## Screening crystals that contain gallium for a target maximum zone-centre phonon frequency without LO shift

Worked exercise: from a list of 16 crystals that contain gallium, identify one with a maximum zone-centre phonon frequency without LO shift of 654.2 cm⁻¹, give or take 30.0 cm⁻¹. The calculations use PET-OMat-S in UPET 0.3.1 and are done one by one. We begin with the bulk modulus of each candidate, known from previous calculations and set out below.

| candidate | structure | bulk modulus (GPa) |
|---|---|---|
| AlGa2As2P | Imm2 | 67 |
| AlGa2BN4 | P-42m | 209 |
| AlGa2Sb3 | P3m1 | 47 |
| ScGaInN3 | P3m1 | 179 |
| Ga2InSbAs2 | P3m1 | 46 |
| GaIn2B2P5 | R3m | 79 |
| Al3Ga2InP6 | P3m1 | 74 |
| Ga2InAsP2 | I-4m2 | 64 |
| Ga3B2N5 | I-4m2 | 225 |
| Y6AlGaC2 | P4/mmm | 77 |
| Ga8As3P5 | Pm | 68 |
| V3Ga2Fe3N2 | P-4m2 | 151 |
| Al2GaP2N | Imm2 | 100 |
| GaIn3Sb2AsP | Pm | 46 |
| ScGaInBN4 | P2/m | 111 |
| GaInBiSb | R3m | 35 |

For crystals that contain gallium, earlier results indicate that the maximum zone-centre phonon frequency without LO shift is mostly higher where the bulk modulus is higher. We let this steer the search. Take Ga3B2N5 first. Its calculated maximum zone-centre phonon frequency without LO shift is 1002.3 cm⁻¹. Too high, so a lower bulk modulus is wanted. We take V3Ga2Fe3N2 (151 GPa), which yields 658.7 cm⁻¹. That matches the target of 654.2 cm⁻¹, so this crystal is the one sought.